### Among crystals of space group P3m1 that contain sulfur, a crystal with the wanted lattice parameter a

The task is to find, among 11 crystals of space group P3m1 that contain sulfur, a crystal with a lattice parameter a of 4.0610 Å within 0.0200 Å. We calculate one candidate after another with LDA, using CP2K 2026.2.

The table below lists the known mean atomic mass of each candidate.

| candidate | mean atomic mass (u) |
|---|---|
| BiSbS2 | 99 |
| Zn5CdS3O3 | 49 |
| Cd3HgTe2SeS | 113 |
| ZnHgSeS | 94 |
| Al4Se3S | 47 |
| In4Se3S | 91 |
| Ga4Se3S | 68 |
| InAgS2 | 72 |
| Cd3Se2S | 88 |
| ZnCd2S3 | 64 |
| ZrSnTe2S2 | 88 |

Among crystals of space group P3m1 that contain sulfur, a higher mean atomic mass mostly goes with a larger lattice parameter a, according to earlier results. This guides which candidate I pick next.

We begin the search with Cd3HgTe2SeS. Its lattice parameter a comes out as 4.3750 Å. To bring the result down, we look for a crystal with a lower mean atomic mass. Cd3Se2S, at 88 u, gives 4.2129 Å. The last two results suggest, by a straight line, a mean atomic mass of about 65 u for the target. Among the candidates left, ZnCd2S3 (64 u) is nearest, and its result is 3.9687 Å. Drawing a straight line through the last two points, we find the target at a mean atomic mass of roughly 73 u. We choose InAgS2, whose mean atomic mass of 72 u lies closest, and obtain 4.0545 Å. The search stops here, after four runs, because this crystal meets the target closely enough.